We look for the biaxial strain in the (001) plane that brings the minimum optical phonon frequency of HfO2 (P4_2/nmc) to 112 cm⁻¹, to within 1 cm⁻¹, with PBEsol calculations run in Quantum ESPRESSO. You can run the calculation at -3, -2, -1 and 0 %, but at no other setting.

A first calculation at -2 % yields 117 cm⁻¹. The value exceeds the target. To find the direction, a second run is made at 0 %. It gives 102 cm⁻¹.

From a straight line through the last two points, the target lies at about -1.3 %. At -1 %, the nearest available setting, the run gives 112 cm⁻¹. That meets the target 112 cm⁻¹ within the tolerance. Search complete after three runs.